For Sr2ZrHfO6 (I4/m), the biaxial strain in the (110) plane is varied until the volume per atom comes within 0.06 Å³ of 13.50 Å³, with each setting calculated in UPET 0.3.1 at the PET-OMat-S level. Runs are restricted to the settings -3, -1.5, 0, +1.5 and +3 %.

The first run is made at 0 % and gives 14.04 Å³. Because stretching a crystal usually gives it more volume and the current value is too high, −3 % is chosen for the next run. It yields 13.46 Å³. This is within the tolerance around the target of 13.50 Å³, and the search is ended after two runs.